Aim: find among 14 crystals that contain gallium one whose elastic constant C12 is 238 GPa, within 6 GPa. Candidates are run one by one with MACE-MPA-0+D3(BJ) in MACE. Earlier calculations give the following values of mean nearest-neighbour distance for the candidates.

| candidate | structure | mean nearest-neighbour distance (Å) |
|---|---|---|
| Sc2AlGaO6 | R-3 | 1.9394 |
| GaInSb2 | P3m1 | 2.6995 |
| Ga2BiN3 | P3m1 | 2.0495 |
| GaInO3 | R-3 | 1.9944 |
| LuGaO3 | R32 | 2.0540 |
| Al2Ga2InSb5 | R3m | 2.6681 |
| GaIn3Se4 | P3m1 | 2.6162 |
| ScGaO3 | R-3 | 1.9759 |
| Al2GaInSb4 | P-4m2 | 2.6785 |
| Al5GaN6 | R32 | 1.8947 |
| Y2GaInSe6 | P-6m2 | 2.6508 |
| Ga2TeSe | R3m | 2.4986 |
| Ga5SbAs2P2 | R3m | 2.4130 |
| AlGa2Sb3 | P3m1 | 2.6514 |

The choice is steered by earlier results for crystals that contain gallium, in which mean nearest-neighbour distance and elastic constant C12 mostly move in opposite directions, a larger mean nearest-neighbour distance going with a lower elastic constant C12.

1. The first candidate is Sc2AlGaO6, and its elastic constant C12 comes out as 166 GPa.
2. The value falls short, so we pick Al5GaN6, with a smaller mean nearest-neighbour distance of 1.8947 Å. Result: 237 GPa.

This is the crystal we were looking for, so the search stops here.